Among 10 crystals of space group Pm-3m, one with an electronic permittivity of 7.5, within 0.1, is sought. Calculations with PBE in VASP 6.6.1 are run one candidate at a time.

Earlier calculations report the band gap for all candidates. The values are collected in the following table.

| candidate | band gap (eV) |
|---|---|
| Mg3PbF8 | 4.18 |
| Ba3CdF8 | 4.51 |
| Rb8Se3S | 1.81 |
| BaSr3F8 | 6.51 |
| Ba3PbSe4 | 1.63 |
| Na4BrCl3 | 4.73 |
| Mg3ZnO4 | 2.12 |
| Na3LiBr4 | 4.19 |
| K8Se3S | 2.12 |
| Li4ICl3 | 5.26 |

For crystals of space group Pm-3m, earlier results link the band gap and the electronic permittivity. A larger band gap mostly means a lower electronic permittivity. The choice of candidates follows this rule. First, K8Se3S is calculated. The result is 3.3. The result is below the target. The next choice is Ba3PbSe4, with a smaller band gap of 1.63 eV. It gives 7.5. This is the crystal we were looking for. No more candidates are needed.